A search was made among 10 crystals that contain aluminium for a mean nearest-neighbour distance of 2.377 Å, within 0.030 Å, with each candidate calculated in turn using LDA in Quantum ESPRESSO 7.5.

The mean atomic mass of each candidate was already known and is listed in the following table.

```
candidate	structure	mean atomic mass (u)
YScAl2N4	I-4m2	30.48
AlAgTe2	I-42d	97.51
TiAlN2	P4/mmm	25.72
YAl2Ni	P4/mmm	50.39
ScAlCu2O4	P-3m1	32.88
AlGa3As3P	Pm	61.49
AlIn2Sb3	I-4m2	103.65
Al3BP4	P-43m	26.96
Al5As3P2	R3m	42.16
AlNi6Si	P4/mmm	50.90
```

In earlier results for crystals that contain aluminium, crystals whose mean atomic mass was higher mostly also had a larger mean nearest-neighbour distance. Candidates were chosen with this in mind.

The first calculation, for ScAlCu2O4, yielded 1.855 Å. To raise the result, a candidate with a higher mean atomic mass was selected, namely AlGa3As3P (61.49 u). It gave 2.387 Å. The value agreed with the target of 2.377 Å, so this crystal was taken as the one sought.